## Searching crystals of space group R3m for a given volume per atom

The goal is to find, among 15 crystals of space group R3m, a crystal whose volume per atom is 24.1 Å³ to within 0.7 Å³. The volume per atom was computed with MACE-MPA-0 in MACE, candidate by candidate.

For each candidate, the mean atomic mass is already available:

| candidate | mean atomic mass (u) |
|---|---|
| Al2In3SbAs4 | 82.0 |
| CdGeTeSe | 97.9 |
| ZnAlSeN | 46.3 |
| Cd2TeS | 96.1 |
| MgSnO3 | 38.2 |
| SrCaTi2O6 | 31.9 |
| Ga4InP5 | 54.9 |
| Si5Ge9 | 56.7 |
| Li4ZnAg2Si | 42.1 |
| Hg6PbS7 | 116.8 |
| GaAuTe2 | 130.5 |
| AlInAsP | 61.9 |
| GaInP2 | 61.6 |
| Lu2NiPtSb2 | 141.2 |
| ZnSnTeC | 80.9 |

Looking at earlier results for crystals of space group R3m, those with a higher mean atomic mass tend to have a larger volume per atom. I used that to pick candidates.

1. Starting with Ga4InP5, the calculated volume per atom is 22.0 Å³.
2. Too low. Moving to a higher mean atomic mass, the next candidate is GaInP2 (61.6 u), which gives 23.9 Å³.

This crystal fits 24.1 Å³, which means the search is over after two runs.